The question is at which pressure the lattice parameter b of In6Te7 (P2_1/m) reaches 4.194 Å, within 0.008 Å. I answered it with PBEsol calculations in VASP. We can run the calculations at 0, 2, 4 and 6 GPa and at no other setting.

I started at 0 GPa, which gives 4.360 Å. So far the value is too high. The next setting follows from the fact that pressure usually shortens the lattice parameters, which points to 4 GPa. Its result is 4.219 Å. The direction was right, but the step was too small. Going further to 6 GPa gives 4.192 Å. That is within the tolerance, so the search stops here. Between the calculated points, 4.194 Å would be hit at about 5.85 GPa.

All runs mentioned so far are collected below in the order they were run.

\begin{tabular}{lr}
\hline
pressure (GPa) & b (Å) \\
\hline
0 & 4.360 \\
4 & 4.219 \\
6 & 4.192 \\
\hline
\end{tabular}